The question is at which biaxial strain in the (100) plane the density of Si2GeO6 (C2) comes to 3.14 g/cm³, within 0.01 g/cm³. It was answered by calculations with PET-OMat-S using UPET. The settings available for the runs are limited to -2.25, -1.5, -0.75 and 0 %.

The search was begun at 0 %, where 3.04 g/cm³ was obtained. Because stretching a crystal usually lowers its density, a value that is too low indicates on which side the next setting should lie. Accordingly, -0.75 % was tried, with a result of 3.07 g/cm³. A linear estimate from the last two runs places the target near -2.50 %. The run was made at -2.25 %, the closest setting available, and gave 3.14 g/cm³. This result is within the tolerance, so the search was concluded.